Which of the bismuth-doped crystals has the wanted change in volume per atom

We look for a crystal among 12 bismuth-doped crystals whose change in volume per atom is 4.19 %, to within 0.20 %. Candidates are calculated one by one with PBEsol in VASP. Earlier calculations give the distance to the site's neighbours for every candidate, as shown in the following table.

\begin{tabular}{lrrr}
\hline
candidate & crystal structure & defect & mean distance to neighbours (Å) \\
\hline
WMoN2 & Pmm2 & Bi-doped, cell of 32 atoms & 2.4146 \\
GaAlAs2 & Cm & Bi-doped, −0.8\% biaxial strain in the (100) plane, cell of 32 atoms & 2.6191 \\
Zn4HgS5 & R3m & Bi-doped, cell of 30 atoms & 2.8094 \\
Si3GeO8 & Immm & Bi-doped, cell of 48 atoms & 2.0990 \\
ZrHfTi2O8 & Imm2 & Bi-doped, cell of 36 atoms & 2.1926 \\
SiSn3O8 & R-3 & Bi-doped, cell of 24 atoms & 2.2402 \\
KSnAs & P6\_3mc & Bi-doped, cell of 24 atoms & 2.7917 \\
Pt3Sn & Cmmm & Bi-doped, −1.5\% biaxial strain in the (110) plane, cell of 32 atoms & 2.8749 \\
Ge4SnTe5 & Cm & Bi-doped, cell of 30 atoms & 2.9572 \\
SiGe3 & R-3m & Bi-doped, +1\% biaxial strain in the (0001) plane, cell of 32 atoms & 2.7062 \\
LiMoC2 & R-3m & Bi-doped, cell of 28 atoms & 2.3520 \\
SnSiO4 & Cmmm & Bi-doped, +1.5\% biaxial strain in the (001) plane, cell of 24 atoms & 2.1864 \\
\hline
\end{tabular}

Among bismuth-doped crystals, a larger distance to the site's neighbours has mostly gone with a smaller change in volume per atom in earlier results. We use this to pick the next candidate.

For the first candidate, Bi-doped ZrHfTi2O8, the change in volume per atom comes out as 3.38 %. Too low. Moving to a smaller distance to the site's neighbours, the search takes Bi-doped Si3GeO8, at 2.0990 Å, which returns 4.07 %. That matches the target of 4.19 %, so this crystal is the one sought.